## A search over crystals of space group Immm that contain arsenic for a chosen value of formation energy

Our task is to find, among 8 crystals of space group Immm that contain arsenic, a crystal whose formation energy is -0.91 eV/atom, within 0.01 eV/atom. Each candidate is calculated in turn with PBE, using GPAW 26.7.0. We start from the mean atomic mass of the candidates, known in advance and given in the following table.

| candidate | mean atomic mass (u) |
|---|---|
| Cs2TiAsP | 83.9 |
| Sc2AlAs3 | 56.9 |
| Cs2NbAsP | 92.9 |
| Cs2ZrAsP | 92.6 |
| Cs2HfAsP | 110.0 |
| Cs2TaAsP | 110.5 |
| Sn3SbAs2 | 104.6 |
| Sn3Sb2As | 112.4 |

A useful guide comes from earlier results for crystals of space group Immm that contain arsenic. Those with a higher mean atomic mass mostly have a higher formation energy, so we pick candidates with this in mind.

Our first candidate, Cs2TaAsP, has a formation energy of -0.01 eV/atom. Since we are above the target, we choose a crystal with a lower mean atomic mass. Sc2AlAs3, at 56.9 u, gives -0.91 eV/atom. This is the crystal we were looking for, and the search ends here after two runs.